Searching crystals of three elements for a wanted maximum zone-centre phonon frequency without LO shift

We have 10 crystals of three elements. We want one with a maximum zone-centre phonon frequency without LO shift of 386.38 cm⁻¹, give or take 30.00 cm⁻¹. Each candidate is calculated in turn with PBE in VASP 6.6.1. Each candidate's mean atomic mass is known in advance, as follows:

<table>
<tr><th>candidate</th><th>mean atomic mass (u)</th></tr>
<tr><td>KZnP (P6_3/mmc)</td><td>45</td></tr>
<tr><td>AlInO3 (I4/mcm)</td><td>38</td></tr>
<tr><td>Al5GaAs6 (P3m1)</td><td>55</td></tr>
<tr><td>LiSbSe2 (R-3m)</td><td>72</td></tr>
<tr><td>LiGaO2 (P6_3/mmc)</td><td>27</td></tr>
<tr><td>CdPbI4 (P4/mmm)</td><td>138</td></tr>
<tr><td>LiAg2Ge (Heusler)</td><td>74</td></tr>
<tr><td>Al3PN2 (Imm2)</td><td>23</td></tr>
<tr><td>NaLaO2 (R-3m)</td><td>48</td></tr>
<tr><td>GaCuSi (P4/nmm)</td><td>54</td></tr>
</table>

Earlier results for crystals of three elements show a trend. Those with a higher mean atomic mass mostly have a lower maximum zone-centre phonon frequency without LO shift. We use this to guide the choice.

1. First candidate: NaLaO2, with a maximum zone-centre phonon frequency without LO shift of 468.67 cm⁻¹.
2. Above the target, so we move to a higher mean atomic mass. Al5GaAs6 (55 u) yields 374.65 cm⁻¹.

This is the crystal we wanted. No further candidates are needed.